Target for this search: a band gap of 1.65 eV, within 0.10 eV, among 11 crystals with the zinc-blende structure. Candidates are calculated in turn with HSE03 in VASP. The crystal structures used here had been relaxed beforehand with r2SCAN. The mean atomic mass is already known for each candidate and is listed below.

| candidate | mean atomic mass (u) |
|---|---|
| ZnS | 48.72 |
| SiGe | 50.36 |
| GaAs | 72.32 |
| AlP | 28.98 |
| BAs | 42.87 |
| BeSe | 43.99 |
| ZrC | 51.62 |
| AlAs | 50.95 |
| GeC | 42.32 |
| TiGe | 60.25 |
| MgS | 28.18 |

Guiding the choice is a rule from earlier results for crystals with the zinc-blende structure: as mean atomic mass rises, band gap mostly falls.

For the first candidate, SiGe, the band gap comes out at 0.98 eV. The value lies below the target. A candidate with a lower mean atomic mass is needed. BAs, at 42.87 u, gives 1.67 eV. This crystal is the one that was looked for, and the search ends here.